Using PBEsol in the unnamed code, the longitudinal speed of sound of 11 crystals of space group P-43m is calculated one at a time until one comes to 6.1 km/s, within 0.2 km/s. The table below lists the volume per atom for each candidate, taken from earlier calculations.

| candidate | volume per atom (Å³) |
|---|---|
| Ga4Sb3As | 27.0 |
| Be4SO3 | 8.5 |
| Ti4PdPt3Ge4 | 17.2 |
| Ti4Pd3PtGe4 | 17.1 |
| Zr3TiNi4Ge4 | 16.0 |
| Zr4PdPt3Ge4 | 19.1 |
| Al3InN4 | 11.6 |
| Hf4PdPt3Ge4 | 18.9 |
| Y3ScPt4Bi4 | 24.0 |
| Ga4SbAs3 | 24.1 |
| Sc3AlN4 | 13.2 |

The choice was guided by earlier results for crystals of space group P-43m, where those with a larger volume per atom mostly had a lower longitudinal speed of sound.

The first candidate was Zr4PdPt3Ge4, with a longitudinal speed of sound of 5.0 km/s. The result lies below the target. The next candidate was Zr3TiNi4Ge4, with a smaller volume per atom of 16.0 Å³, and it gave 6.1 km/s. That matches the target of 6.1 km/s within the tolerance, so this is the crystal I was looking for. It took two runs to find it.